At which biaxial strain in the (001) plane does the density of Ni3Cu3Sn2 (Pmm2) reach 9.181 g/cm³, to within 0.007 g/cm³? We answer this with PBE calculations in VASP 6.6.1. Only the settings -1, -0.5, 0, +0.5 and +1 % are available for runs.

The search begins with a run at 0 %, which gives 9.152 g/cm³. Our value is too low. It is known that stretching a crystal usually lowers its density. Following that, we try -0.5 % and obtain 9.184 g/cm³. This meets the target of 9.181 g/cm³ within the tolerance, so no further runs are needed. In total the search took two runs.